**Using the pressure to reach a given maximum zone-centre phonon frequency without LO shift for Si3Ge (R3m)**

Using LAMMPS with Tersoff, we search for the pressure at which the maximum zone-centre phonon frequency without LO shift of Si3Ge (R3m) equals 525 cm⁻¹ within 1 cm⁻¹. Calculations are possible at 0, 1, 2, 3 and 4 GPa, but not at any setting in between.

The first calculation is made at 2 GPa and gives 533 cm⁻¹.

Since the value is too high and one run cannot indicate the direction, we try 4 GPa next. This gives 547 cm⁻¹.

From a straight line through the two most recent points, the target lies near 0.9 GPa. At 1 GPa, the nearest available setting, the result is 525 cm⁻¹.

That is within the tolerance, so the search finishes after three runs.